**Finding the pressure that gives Ni4SiGe (P-6m2) a target change in volume per atom**

Goal: the pressure at which Ni4SiGe (P-6m2) has a change in volume per atom of -4.2 %, within 0.2 %. Calculations with PET-OMat-S in UPET. The settings are limited to 3, 6, 9 and 12 GPa.

The first setting, 6 GPa, gives -2.9 %. The result is too high. To find the direction, a run at 3 GPa follows: -1.5 %.

The last two points, joined by a straight line, give about 8.8 GPa. Closest available is 9 GPa, giving -4.2 %. This is within tolerance, and the search ends after three runs.

The runs are collected in the table below, earliest first.

| pressure (GPa) | change in volume (%) |
|---|---|
| 6 | -2.9 |
| 3 | -1.5 |
| 9 | -4.2 |